### Setting the minimum direct gap of PbTiO3 (P4mm) by adjustment of pressure

The objective is a minimum direct gap of 3.19 eV for PbTiO3 (P4mm), to within 0.05 eV, by adjusting the pressure. Each run is a GLLB-SC calculation in GPAW 26.7.0. The crystal structures used here had previously been relaxed with r2SCAN. Calculations are available only at the following settings: 0, 4, 8 and 16 GPa.

At 0 GPa, the initial run gives 3.98 eV.

The opening run was placed at the end of the range and returned a value above the target. This leaves candidate settings on one side only. The run at 8 GPa follows and yields 3.16 eV.

This is within the tolerance of the target, and the search ends.